The task is to find, among 12 crystals that contain titanium, one with a minimum direct gap of 0.989 eV to within 0.070 eV. Candidates are calculated one by one with PBE in CP2K 2026.2.

Earlier calculations give the formation energy of every candidate, as set out in the following table.

```
candidate,formation energy (eV/atom)
Hf2TiSiO8 (I-4m2),-3.20
Ti2Pt2SiGe (P-4m2),-0.92
Sr3Ti2SnO9 (P4/mmm),-2.77
Hf3TiO8 (P4/mmm),-3.32
HfTiO4 (P4/mmm),-3.12
Sr2ZrTiO6 (Fm-3m),-3.21
CaTiSeO2 (P3m1),-2.42
Ti3Pt3SiGe2 (I-4m2),-0.90
Ba3ZrTi2O9 (Pmm2),-3.16
La3Ti2N3O4 (I-4m2),-2.48
Zr3TiO8 (Amm2),-3.25
HfTiO4 (P2_1/c),-3.29
```

Earlier results for crystals that contain titanium show that those with a higher formation energy mostly have a smaller minimum direct gap. This guides the choice of candidate.

1. For Ba3ZrTi2O9, the first candidate, the minimum direct gap comes out at 2.571 eV.
2. With the result above the target, Ti2Pt2SiGe follows, having a formation energy of −0.92 eV/atom, which is higher. Its result is 0.907 eV.
3. The value lies below the target, so La3Ti2N3O4, whose formation energy of −2.48 eV/atom is lower, is calculated next, giving 1.023 eV.

This crystal meets the target within the tolerance and is the one sought, found after three runs.